Searching crystals of space group I4/mmm for a given minimum direct gap

Which of 13 crystals of space group I4/mmm has a minimum direct gap of 3.313 eV, within 0.200 eV? I calculate the minimum direct gap with LDA (VWN) in FLEUR, one candidate at a time. All calculations start from structures relaxed with another method, PBEsol.

The following table gives the known mean atomic mass of every candidate.

```
candidate  mean atomic mass (u)
Mg2ZnO3                   27.00
Li5BrCl4                  25.64
Pb3Te2S                  151.48
Y2TeO2                    67.48
Ta2O5                     63.13
BaO2                      56.44
Li6SeS2                   20.53
Y2GaN3                    48.26
Y2AlN3                    41.14
K6SeS2                    41.96
Y2InN3                    55.78
K2MgH4                    15.22
Na2Li3F5                  16.18
```

Earlier results for crystals of space group I4/mmm show that those with a higher mean atomic mass mostly have a smaller minimum direct gap. I use this to choose the next candidate. I begin the search with Ta2O5 and obtain 1.567 eV. I need a higher value, so I go to a crystal with a lower mean atomic mass. For Mg2ZnO3, with 27.00 u, I get 3.347 eV. So this crystal is the one I wanted, and I stop here.